We seek, among 10 crystals that contain gallium, a crystal whose longitudinal speed of sound equals 6.557 km/s to within 0.080 km/s, calculating the longitudinal speed of sound of each candidate in turn with MACE 0.3.16 using MACE-MPA-0.

Each candidate's mean atomic mass, known from the outset, is collected in the table that follows.

\begin{tabular}{lrr}
\hline
candidate & structure & mean atomic mass (u) \\
\hline
GaRu3Ge2 & P6/mmm & 86.4 \\
Ga3In5N8 & P-4 & 56.0 \\
GaInCu2O4 & P-6m2 & 47.0 \\
Lu2GaInO6 & P-6m2 & 63.0 \\
GaInO3 & R32 & 46.5 \\
Al2GaIn2As2P3 & Pm & 59.6 \\
Al2GaInS6 & R3 & 43.1 \\
AlGa2InO6 & R3 & 37.7 \\
GaIn3SbAs2P & Pm & 89.6 \\
Sc5Ga2N7 & R-3m & 33.0 \\
\hline
\end{tabular}

Since earlier results for crystals that contain gallium show that those with a higher mean atomic mass mostly have a lower longitudinal speed of sound, the mean atomic mass of each candidate offered a guide to where its longitudinal speed of sound would lie. The first candidate is Al2GaInS6, whose longitudinal speed of sound comes out as 5.810 km/s. Because the last value is too low, Sc5Ga2N7 is chosen next for its lower mean atomic mass of 33.0 u, yielding 8.530 km/s. The linear estimate points to a mean atomic mass of about 40.3 u, and among the crystals still available AlGa2InO6, at 37.7 u, lies closest. It gives 6.984 km/s. After three runs, the search ends without a match. Both the accumulated results and the selection rule point to a mean atomic mass between 37.7 u and 43.1 u for the sought crystal, but no remaining candidate lies in this range, and the nearest result, 6.984 km/s, belongs to AlGa2InO6.